# Selecting among crystals that contain magnesium by formation energy

Goal: a formation energy of -1.00 eV/atom, within 0.06 eV/atom, among 10 crystals that contain magnesium. Candidates are calculated singly with SevenNet-0 in SevenNet 0.13.0.

The mean nearest-neighbour distance of every candidate is already known from earlier calculations. The table lists these values.

```
candidate       structure  mean nearest-neighbour distance (Å)
Li2MgAg            P4/mmm                                2.877
MgZn3O4                Pm                                1.996
MgGeP2              I-42d                                2.409
Ba3Mg2CdB3O9F3         R3                                1.776
Mg6TeSe5             P3m1                                2.613
Ba3SrMg2P3Cl3          Cm                                2.771
MgCuNF               P3m1                                1.896
Mg2TaN3              C2/m                                2.147
Mg2CdAg           Heusler                                2.957
MgZn3S4               R3m                                2.368
```

Earlier results for crystals that contain magnesium show that those with a larger mean nearest-neighbour distance mostly have a higher formation energy. This guides the choice of the next candidate.

First comes Li2MgAg, whose formation energy is -0.17 eV/atom.

This is too high, so the next candidate has a smaller mean nearest-neighbour distance: MgZn3S4, at 2.368 Å. It gives -0.96 eV/atom.

This crystal is the one sought, and the search ends.